### Adjusting the strain along [010] under uniaxial stress to set the density of InAgBi (Imm2)

Calculations with PBE+D3(BJ) in VASP were made to find at which strain along [010] under uniaxial stress the density of InAgBi (Imm2) would come to 9.804 g/cm³, with a tolerance of 0.004 g/cm³. Calculations could be performed at -2, -1, 0, +1 and +2 %, and at these settings alone.

A first run was made at +1 %. It gave 9.784 g/cm³. The value obtained so far was too low. Since stretching a crystal usually lowers its density, the next run used −1 %, which gave 9.830 g/cm³. A straight line through the last two runs reached the target at about +0.1 %. The nearest available setting was 0 %, which gave 9.806 g/cm³. This result met the target of 9.804 g/cm³ within the tolerance, which ended the search after three runs.

The runs described above are listed in the table below in the order in which they were carried out.

```
strain (%)	density (g/cm³)
1	9.784
-1	9.830
0	9.806
```